The aim is to determine the pressure at which the change in volume per atom of CuBiF4 (R-3m) reaches -9.6 % to within 0.4 %. The question is addressed through calculations with PBE in Quantum ESPRESSO 7.5. Runs were possible at 2.5, 5, 7.5 and 10 GPa only, and the discussion below is confined to these settings.

A first run is made at 5 GPa, yielding -6.9 %.

The value lies above the target. To establish the direction of the dependence, the calculation is repeated at 7.5 GPa, where the result is -9.7 %. The value of -9.7 % obtained at 7.5 GPa meets the target. The search thus concludes after two runs.